### Search for a target formation energy among crystals of four elements

This section identifies which of 16 crystals of four elements has a formation energy of −2.61 eV/atom, within 0.09 eV/atom. The formation energy is calculated for one candidate at a time with PBE in Quantum ESPRESSO. The volume per atom of every candidate is known from earlier calculations and is given in the following table.

```
candidate           volume per atom (Å³)
HfAl2PbO6 (Imm2)                  10.880
WMoSiC (Pmm2)                     12.994
GaIn2AsP2 (P3m1)                  25.512
Zn2CdHgTe4 (P-42m)                32.917
Ca2TiPbO6 (Fm-3m)                 13.356
K4CrPtF12 (R-3m)                  16.707
Zr2HfNi3Sn3 (Imm2)                19.313
Zr6AlSiC4 (P-6m2)                 15.604
Hf2Co3Si3Ge (Amm2)                14.091
AlBiTeO2 (I4mm)                   19.815
LiInNi2F8 (I422)                  11.452
Mg6AsP2Br3 (R32)                  25.503
BaCaBi2Sb2 (Cm)                   35.472
GeSb2Te2Se2 (Imm2)                30.465
Sc2MnBiO6 (R3)                    12.596
AlGa5Sb3As3 (P3m1)                26.829
```

Earlier calculations on crystals of four elements indicate that volume per atom and formation energy mostly rise together: a larger volume per atom usually accompanies a higher formation energy. The candidates are chosen accordingly.

For the first candidate, Ca2TiPbO6, the calculation gives −2.25 eV/atom.

As the result exceeds the target, the next candidate has a smaller volume per atom. This is HfAl2PbO6, at 10.880 Å³, which gives −2.58 eV/atom.

This crystal thus meets the target of −2.61 eV/atom within the tolerance and ends the search after two runs.